Picking a candidate from crystals that contain niobium with a given formation energy

To find which of 15 crystals that contain niobium has a formation energy of -1.595 eV/atom within 0.080 eV/atom, I calculated the formation energy for one candidate at a time with PBE in CP2K.

For each candidate the mean atomic mass is already available:

```
candidate   structure  mean atomic mass (u)
Ta2NbRuO8        Cmmm                  57.0
TaNb3P4          Pmmm                  72.9
Nb2Pb2O7        Fd-3m                  64.7
Ta2NbSb          Ama2                 144.1
Ti2NbMn3P6      P-31m                  44.9
HfNb3WC5          R3m                  70.1
TaNbBiAs         Imm2                 139.4
NbWCN            P3m1                  75.7
NbMo7           Im-3m                  95.6
Hf2TiNbSi4       Pmmm                  76.3
ZrHf2Nb          Pmm2                 135.3
NbGeO4           P2/c                  38.3
LiNbSO           Imm2                  37.0
Ti2NbCN2         I4mm                  38.1
TaNbC2           Imma                  74.5
```

Looking at earlier results for crystals that contain niobium, the ones with a higher mean atomic mass mostly show a higher formation energy, so the mean atomic mass serves as a guide in the choice.

First up is HfNb3WC5, with a formation energy of -0.567 eV/atom. We are above the target, so I chose LiNbSO, which has a lower mean atomic mass (37.0 u). The calculation gives -1.577 eV/atom. So this crystal is the one, found after two runs.